This workflow looks for the biaxial strain in the (0001) plane that brings the mean nearest-neighbour distance of WMoTe2Se2 (P3m1) to 2.6638 Å, allowing a deviation of 0.0008 Å, and answers the question with rVV10 calculations in the unnamed code. The available settings are 0, +0.75, +1.5 and +2.25 %, and runs at any other setting are not possible.

At 0 %, the starting point, the result is 2.6580 Å.

It is known that stretching a crystal usually moves its atoms apart. With the value so far too low, the workflow continues on the side this indicates and calculates +0.75 %, which yields 2.6633 Å. Since the result falls inside the tolerance, the search is complete after two runs.